**Strain along [111] under uniaxial stress and the mean nearest-neighbour distance of Mn6AlGaC2 (Fm-3m)**

For Mn6AlGaC2 (Fm-3m), the aim is a mean nearest-neighbour distance of 2.0597 Å within 0.0005 Å, reached by varying the strain along [111] under uniaxial stress. The runs use PBE in GPAW 26.7.0. Runs can be carried out at -1.6, -0.8, 0, +0.8 and +1.6 %, and at no other setting.

The search begins at 0 %, where the result is 2.0636 Å.

The value obtained so far is too high. Since stretching a crystal usually moves its atoms apart, the next run uses -1.6 %, which gives 2.0556 Å.

A straight line through the last two runs reaches the target at about -0.78 %. The nearest available setting is -0.8 %, which gives 2.0595 Å.

The target of 2.0597 Å is thereby met within the tolerance, and the search ends after three runs.